So here's the problem: of 11 crystals that contain calcium, which one has a minimum direct gap of 1.3 eV, to within 0.2 eV? We'll compute the minimum direct gap one candidate at a time, with PBEsol in VASP.

We can start from what earlier calculations tell us, namely the mean nearest-neighbour distance of each candidate:

<table>
<tr><th>candidate</th><th>structure</th><th>mean nearest-neighbour distance (Å)</th></tr>
<tr><td>CaCO3</td><td>P321</td><td>1.5057</td></tr>
<tr><td>SrCaHf2O6</td><td>I-42m</td><td>2.1516</td></tr>
<tr><td>Ca2SbI</td><td>R-3m</td><td>3.1449</td></tr>
<tr><td>Ca2PBr</td><td>R-3m</td><td>2.8920</td></tr>
<tr><td>CaBrF</td><td>P4/nmm</td><td>2.5647</td></tr>
<tr><td>SrCaTi2O6</td><td>Pmm2</td><td>2.0186</td></tr>
<tr><td>CaPb3Se2S2</td><td>R-3m</td><td>2.9520</td></tr>
<tr><td>SrCaAsI</td><td>Pmm2</td><td>2.9158</td></tr>
<tr><td>CaTaSbO6</td><td>F-43m</td><td>2.0484</td></tr>
<tr><td>CaHfF6</td><td>Fm-3m</td><td>2.0225</td></tr>
<tr><td>BaCa2As2</td><td>Cmc2_1</td><td>3.0004</td></tr>
</table>

Earlier results for crystals that contain calcium show that those with a larger mean nearest-neighbour distance mostly have a smaller minimum direct gap. That gives us a way to choose the next candidate.

1. We start with CaTaSbO6, and its minimum direct gap comes out at 3.2 eV.
2. The value is above the target, so we move to CaBrF, with its larger mean nearest-neighbour distance of 2.5647 Å. It gives 5.1 eV.
3. Against what the rule of thumb suggests, CaBrF takes us further from the target, which shows the mean nearest-neighbour distance isn't the whole story. Since that's too high, we look for a larger mean nearest-neighbour distance. For Ca2SbI the mean nearest-neighbour distance is 3.1449 Å, and the result is 1.4 eV.

That meets the target: Ca2SbI gives 1.4 eV, after three runs in total.